### Setting the band gap of ZrHfS4 (single layer) with the biaxial strain in its plane: a worked example

Which biaxial strain in its plane gives ZrHfS4 (single layer) a band gap of 1.05 eV? We accept any result within 0.02 eV. To find out, we run PBEsol calculations in VASP 6.6.1. Keep in mind that only a few settings are available. They are -1, 0, +1 and +2 %.

Our starting point is -1 %. There the calculation gives 0.91 eV.

A result that is too low at the outermost setting leaves only one direction open. The subsequent run therefore used +1 %, for which the value was 1.16 eV.

The last two runs define a straight line. That line hits the target near +0.1 %. We run at 0 %, the nearest setting, and obtain 1.04 eV.

That is what we wanted. The target of 1.05 eV is reached within the tolerance, and the search ends after three runs.